The question here is at which pressure the minimum direct gap of Ta2MoO8 (Cmm2) reaches 1.891 eV, to within 0.009 eV. We answer it with r2SCAN calculations in VASP. The calculations can only be run at the following settings: 0, 5, 10 and 15 GPa.

We begin at 10 GPa and obtain 2.017 eV. The result lies above the target, but from a single run the right direction is unknown. A run at 0 GPa gives 1.889 eV. This meets the target within the tolerance, and the search stops here. All together, two runs were made. An interpolation between the runs suggests that about 0.16 GPa would give exactly 1.891 eV.